Matching a wanted band gap within crystals with the spinel structure

We search 9 crystals with the spinel structure for a band gap of 4.741 eV, within 0.200 eV. Each candidate is calculated in turn with HSE06 in the unnamed plane-wave code. Before these calculations, the structures were relaxed with a different method, r2SCAN. Each candidate is listed below with its known mean atomic mass.

| candidate | mean atomic mass (u) |
|---|---|
| Cr2CoO4 | 32 |
| MgAl2O4 | 20 |
| V2CoO4 | 32 |
| Cr2CdS4 | 49 |
| ZnCr2S4 | 43 |
| Cr2FeTe4 | 96 |
| Ga2CoO4 | 37 |
| Al2CoO4 | 25 |
| Fe2CoO4 | 34 |

In earlier results for crystals with the spinel structure, the mean atomic mass and the band gap mostly move in opposite directions. A higher mean atomic mass thus points to a smaller band gap. This guides the choice. ZnCr2S4 is calculated first. It gives 1.672 eV. The value falls short of the target. A lower mean atomic mass is called for. MgAl2O4 has 20 u and gives 7.180 eV. The value exceeds the target. A higher mean atomic mass is called for. Ga2CoO4 has 37 u and gives 3.317 eV. The result is too low. We turn to a lower mean atomic mass and choose Al2CoO4 (25 u). It yields 4.825 eV. The crystal matches the target within the tolerance. The search ends.